Which of 13 crystals that contain tin has a band gap of 1.4 eV, within 0.1 eV? The band gap is calculated with LDA in the unnamed code, one candidate at a time.

The volume per atom of each candidate is known from earlier calculations:

```
candidate  structure  volume per atom (Å³)
GeSn2       fluorite                  26.1
ZnSnP2         I-42d                  21.7
Si3Sn           C2/m                  22.7
Cu2ZnSnS4        I-4                  18.8
PdSn4           Ccce                  22.9
SnO2            R-3m                  12.1
SnBi3         I4/mmm                  28.9
SnSe2      CdI2 type                  24.6
SnSe            Pnma                  25.1
SnO2        P4_2/mnm                  11.9
SnO2           I-42d                  20.9
SnSe            P4mm                  25.6
SnO2            Pbcn                  11.6
```

In earlier results for crystals that contain tin, the band gap is mostly smaller where the volume per atom is larger. Candidates are chosen accordingly.

The first candidate is ZnSnP2, with a band gap of 0.8 eV.

Too low, hence a smaller volume per atom. Cu2ZnSnS4, at 18.8 Å³, gives 0.1 eV.

Cu2ZnSnS4 moved the result away from the target, so the volume per atom is not the only factor. The search continues. To bring the value up, SnO2 (Pbcn) with a smaller volume per atom (11.6 Å³) is calculated next: 1.5 eV.

With the result inside the tolerance of the target, this crystal is the one sought. The search took three runs.